For VMoN2 (P-3m1), the task is to find the biaxial strain in the (0001) plane at which the mean nearest-neighbour distance equals 2.0749 Å to within 0.0020 Å. The runs below are PBEsol calculations done in SIESTA. Keep in mind that the settings are fixed in advance. Only -2.4, -1.2, 0, +1.2 and +2.4 % can be used.

The first run, at 0 %, gives 2.0849 Å. At this point the value is too high. It is known that stretching a crystal usually moves its atoms apart, so the search moves to -1.2 %. The result there is 2.0744 Å. With this result close enough to 2.0749 Å, the search ends after two runs. Between the runs, an interpolation gives about -1.14 % as the point where the value equals 2.0749 Å exactly.